The task is to find, among 11 films that contain mercury, a crystal with a surface energy of 0.340 J/m² to within 0.006 J/m². Each candidate is calculated in turn with PET-OMat-S+D3(BJ) in UPET. Earlier calculations provide the mean nearest-neighbour distance for every candidate, as summarised below.

\begin{tabular}{lrrr}
\hline
candidate & crystal structure & film & mean nearest-neighbour distance (Å) \\
\hline
ZnHg2TeS2(100) & Imm2 & 8.6 Å & 2.422 \\
HgZnTe2(11-20) & R3m & 6.7 Å & 2.666 \\
Zn2HgTe3(11-20) & P3m1 & 8.8 Å & 2.644 \\
ZnHg2SeS2(11-20) & P3m1 & 4.2 Å & 2.410 \\
ZnHgS2(11-20) & P3m1 & 5.9 Å & 2.341 \\
Cd4HgS5(11-20) & R3m & 4.2 Å & 2.473 \\
HgTe(110) & zinc blende & 11.8 Å & 2.804 \\
Hg5Te3Se2(100) & C2 & 20.5 Å & 2.670 \\
ZnHg4Te5(11-20) & R3m & 6.8 Å & 2.749 \\
Hg2P3Cl(001) & C2/c & 15.0 Å & 2.416 \\
Mg3HgTe2S2(11-20) & P3m1 & 4.3 Å & 2.494 \\
\hline
\end{tabular}

For films that contain mercury, earlier results indicate that the surface energy is mostly lower where the mean nearest-neighbour distance is larger, and the search made use of this.

For the first candidate, Mg3HgTe2S2(11-20), the calculation gives 0.388 J/m².

The value exceeds the target, so the next candidate has a larger mean nearest-neighbour distance. This is Zn2HgTe3(11-20), with 2.644 Å, and it gives 0.346 J/m².

Since this result lies within the tolerance, the crystal is the one sought, and no further candidates were needed.